SnS2 (CdI2 type): finding the biaxial strain in the (0001) plane that gives the wanted mean nearest-neighbour distance

Using LDA in VASP 6.6.1, I searched for the biaxial strain in the (0001) plane at which SnS2 (CdI2 type) has a mean nearest-neighbour distance of 2.558 Å, to within 0.001 Å. The available runs cover -0.75, 0, +0.75 and +1.5 % and nothing in between.

Starting at 0 %, I obtain 2.565 Å.

At this point the value was too high, and it is known that stretching a crystal usually moves its atoms apart. Following that, I tried -0.75 %, which gave 2.558 Å. That is close enough, so no further runs were needed.